Suppose we need a crystal with a lattice parameter a of 6.226 Å, within 0.040 Å, and we have 14 crystals of space group Ccce to choose from. The lattice parameter a is calculated with MACE-MPA-0 in MACE, one candidate at a time.

Before calculating anything, we collect the known mean atomic mass of every candidate in a table.

```
candidate  mean atomic mass (u)
AuSn4                       134
In4Pd                       113
PdSn4                       116
Al4Cu                        34
PtSn4                       134
AuSb4                       137
Ag4Au                       126
Ag4Bi                       128
Ag4Sn                       110
PdPb4                       187
InAg4                       109
In4Ag                       113
In4Ni                       104
Al4Pt                        61
```

For crystals of space group Ccce, earlier results suggest that a higher mean atomic mass usually goes together with a larger lattice parameter a. This gives us a useful hint about which candidate to try next.

We begin with PdSn4, whose lattice parameter a comes out as 6.528 Å.

The result is too high. Following our rule, we turn to In4Ni, which has a lower mean atomic mass of 104 u, and obtain 6.229 Å.

Since this result falls within the tolerance, we have found the crystal that matches 6.226 Å, after two runs.